At which pressure the density of La2ScFeO6 (P4/mmm) reaches 7.192 g/cm³, within 0.030 g/cm³, is determined below by a series of PBEsol calculations in VASP. The available runs are restricted to the settings 0, 5, 10 and 20 GPa.

The search starts at 0 GPa, where the result is 6.557 g/cm³. The last value was too low. Because pressure raises the density, the search continued at 10 GPa, where the value is 6.883 g/cm³.

Drawing a straight line through the two most recent results gives about 19.5 GPa for the target. The run at 20 GPa, the nearest available setting, gives 7.175 g/cm³. With this result the target of 7.192 g/cm³ is met within the tolerance, and the search ends.

For reference, the complete sequence of runs is tabulated below.

| pressure (GPa) | density (g/cm³) |
|---|---|
| 0 | 6.557 |
| 10 | 6.883 |
| 20 | 7.175 |